The aim is to find, among 14 crystals of three elements, a crystal whose density equals 5.88 g/cm³ to within 0.10 g/cm³. Candidates are evaluated successively by r2SCAN calculations with VASP.

The table below lists the previously known mean atomic mass of each candidate.

| candidate | structure | mean atomic mass (u) |
|---|---|---|
| B3Sb2As | Imm2 | 58.48 |
| NiSbS | P2_13 | 70.84 |
| MgAl2O4 | I4/mmm | 20.32 |
| KTlO | C2/m | 86.49 |
| B2CS | I-42d | 16.42 |
| AlWSe4 | Cmmm | 87.78 |
| Al5As2P3 | R3m | 37.77 |
| In2SeS4 | I4/m | 62.41 |
| RuMo2Si6 | P-3m1 | 51.28 |
| CaVO3 | Cmcm | 27.80 |
| AlPO4 | Pnma | 20.33 |
| Na4Se5S | Cm | 51.89 |
| SiGeO4 | P312 | 27.45 |
| Al6CoCu | P-6m2 | 35.55 |

Within crystals of three elements, a higher mean atomic mass has mostly been found together with a higher density in previous results, and this observation informs which candidate is examined next.

Calculation of the density of RuMo2Si6, the first candidate, gives 5.56 g/cm³.

With the result too low, B3Sb2As is selected for its higher mean atomic mass (58.48 u). Its calculated value is 5.85 g/cm³.

With this result, the desired crystal has been found after two runs in total.